## Selecting from crystals that contain boron by their band gap

Which of 11 crystals that contain boron has a band gap of 2.26 eV, within 0.20 eV? We calculate the band gap for one candidate at a time with HSE06@PBE in GPAW. We took the crystal structures as relaxed beforehand with r2SCAN+rVV10.

Each candidate comes with a known mean atomic mass, as listed below.

| candidate | mean atomic mass (u) |
|---|---|
| B2S3 (R-3c) | 24 |
| B2O3 (R-3c) | 14 |
| Al3B5P2N6 (P3m1) | 18 |
| B2Se3 (R-3c) | 52 |
| InBN2 (Aem2) | 38 |
| InB2N3 (Cmcm) | 30 |
| BN (R3m) | 12 |
| B2PN (P-6m2) | 17 |
| AlB3N4 (Imm2) | 14 |
| AlB2N3 (Cm) | 15 |
| B6AsN5 (R32) | 17 |

For crystals that contain boron, earlier results suggest that the band gap is mostly smaller where the mean atomic mass is higher. We let this guide the search.

Starting with AlB3N4, we get 4.17 eV. The result is above the target, so we pick a crystal with a higher mean atomic mass. B2S3, at 24 u, gives 2.17 eV. The value agrees with the target within the tolerance, and the search is complete after two runs.